Which of 8 crystals that contain iron reaches a density of 8.11 g/cm³, to within 0.20 g/cm³? Candidates are calculated in turn with PET-OMat-S in UPET 0.3.1.

Known values of mean atomic mass for the candidates are as follows.

```
candidate   structure  mean atomic mass (u)
Fe2NiPdPt2         Cm                   111
Fe4Ni3Pt       P4/mmm                    74
La2FeCoO6       Fm-3m                    49
Fe3CoAu2         P3m1                   103
Mn3Fe5Pt2        R-3m                    83
FeTe2            Pnnm                   104
KNaFeF4          I4mm                    28
Fe2Ni       CdI2 type                    57
```

The choice is guided by earlier results for crystals that contain iron: in these, a higher mean atomic mass mostly comes with a higher density.

1. The first candidate is Fe4Ni3Pt, with a density of 10.36 g/cm³.
2. With the result above the target, the search moves to a lower mean atomic mass and takes Fe2Ni (57 u), which gives 8.23 g/cm³.

This is the crystal sought, and the search ends.